Identification of a crystal with a given elastic constant C44 among crystals of three elements

One of 14 crystals of three elements is to be identified whose elastic constant C44 comes to 12.66 GPa, within 3.00 GPa. The candidates are calculated in turn with SevenNet-l3i5 in SevenNet.

Values of the mean nearest-neighbour distance are available for every candidate from prior calculations. They are given in the table.

<table>
<tr><th>candidate</th><th>mean nearest-neighbour distance (Å)</th></tr>
<tr><td>Pd3Bi2O2 (R-3m)</td><td>2.333</td></tr>
<tr><td>InAlN2 (P3m1)</td><td>1.974</td></tr>
<tr><td>ZrNiP (P-62m)</td><td>2.468</td></tr>
<tr><td>LiInS2 (I4_1/amd)</td><td>2.596</td></tr>
<tr><td>Al5In2Sb7 (I-4m2)</td><td>2.727</td></tr>
<tr><td>TaNbC (P3m1)</td><td>2.202</td></tr>
<tr><td>Nb4Ni3P8 (P-4m2)</td><td>2.352</td></tr>
<tr><td>GaPd5Pb (R3m)</td><td>2.634</td></tr>
<tr><td>ZrMoS8 (P422)</td><td>2.248</td></tr>
<tr><td>MgHg2S3 (P3m1)</td><td>2.534</td></tr>
<tr><td>Sn2SeS (P4/mmm)</td><td>2.975</td></tr>
<tr><td>NbCrN2 (R-3m)</td><td>2.085</td></tr>
<tr><td>AlCoCu (half-Heusler)</td><td>2.400</td></tr>
<tr><td>GaW3C (Pm-3m)</td><td>2.255</td></tr>
</table>

The selection relies on a trend found earlier for crystals of three elements: a larger mean nearest-neighbour distance mostly accompanies a lower elastic constant C44.

The first calculation, for Nb4Ni3P8, yields an elastic constant C44 of 55.66 GPa. Too high a result calls for a larger mean nearest-neighbour distance. The candidate Al5In2Sb7, at 2.727 Å, gives 18.42 GPa. This is too high, so a crystal with a larger mean nearest-neighbour distance is taken next: Sn2SeS, with a mean nearest-neighbour distance of 2.975 Å. It gives 12.44 GPa. Since this crystal matches the target of 12.66 GPa, the search concludes with it.